The question is which of 12 crystals that contain silicon has a formation energy of -0.67 eV/atom within 0.08 eV/atom. To answer it, we calculate the formation energy with PBEsol in the unnamed plane-wave code, taking the candidates one by one.

Before starting, we list the volume per atom of each candidate, which is known from earlier calculations.

| candidate | structure | volume per atom (Å³) |
|---|---|---|
| W2Si3Ge | Cmmm | 13.739 |
| ZnCuSi2O6 | Cm | 9.741 |
| PtIrSi | half-Heusler | 14.803 |
| Zn4SiGeO8 | I-4 | 11.671 |
| Sr6SiGeO2 | P4/mmm | 24.879 |
| Si8GeSnC10 | R3m | 11.011 |
| SiPbP2 | I-42d | 21.781 |
| Zr3Si | P4_2/n | 19.980 |
| WMoSi4 | P4/mmm | 13.313 |
| SiGeSn2O8 | Immm | 10.345 |
| Si3GeSn2Sb8 | Pm | 30.187 |
| Si7Sn3 | R3m | 24.004 |

For crystals that contain silicon, earlier results suggest that the volume per atom and the formation energy tend to rise together: a larger volume per atom mostly comes with a higher formation energy. This helps us choose among the candidates.

Beginning with Si3GeSn2Sb8, we find a formation energy of 0.25 eV/atom. This is too high, so a crystal with a smaller volume per atom is chosen next: SiPbP2, with a volume per atom of 21.781 Å³. It gives -0.03 eV/atom. Since the result is too high, PtIrSi comes next. Its volume per atom of 14.803 Å³ is smaller. The calculation gives -0.69 eV/atom. That falls within the tolerance, so the search ends here with this crystal after three runs.